For Ti2Pt2SiGe (Pmn2_1), the aim was to find the strain along [010] under uniaxial stress at which the volume per atom reaches 15.464 Å³, to within 0.005 Å³. The calculations were made with MACE-MPA-0 in MACE 0.3.16. Only the settings -1, -0.5, 0, +0.5 and +1 % can be run, and no values in between.

A first run at 0 % gave a value of 15.439 Å³. With the result too low, I relied on the fact that stretching a crystal usually gives it more volume. That points towards +0.5 %, which gave 15.466 Å³. As this is within the tolerance, no further runs were needed. The search took two runs in total. If one interpolates between the runs, a value of exactly 15.464 Å³ corresponds to about +0.463 %.